Which pressure gives ZrB2 (P6/mmm) a lattice parameter c of 3.511 Å, within 0.003 Å, is determined here by calculations with r2SCAN in GPAW. Runs could be performed at 0, 2.5, 5, 7.5 and 10 GPa and at no other settings.

A first calculation at 0 GPa gives 3.547 Å. The value so far was too high. Since pressure usually shortens the lattice parameters, the next run moved to 2.5 GPa, which gave 3.534 Å.

The last two runs, joined by a straight line, point to about 6.9 GPa. The closest available setting, 7.5 GPa, gives 3.509 Å. The result falls within the tolerance, which concluded the search.